This section looks for the biaxial strain in the (001) plane that brings the maximum zone-centre phonon frequency without LO shift of Ta2O5 (Cmmm) to 833.81 cm⁻¹ within 4.00 cm⁻¹. Each run is a PBEsol calculation in VASP. Calculations are limited to this set: -1, -0.5, 0, +0.5 and +1 %.

Starting at -0.5 %, we obtain 877.75 cm⁻¹. Too high so far. To see which way the value moves, we try -1 % and get 901.03 cm⁻¹. A linear estimate from the last two runs points to about +0.44 %. We take +0.5 %, the closest available setting, and get 832.78 cm⁻¹. This value is close enough to the target, and we stop after three runs.

To keep track of what was done, the runs are summarised here in the order they were made.

```
strain (%)	max. phonon at Γ, no LO shift (cm⁻¹)
-0.5	877.75
-1	901.03
0.5	832.78
```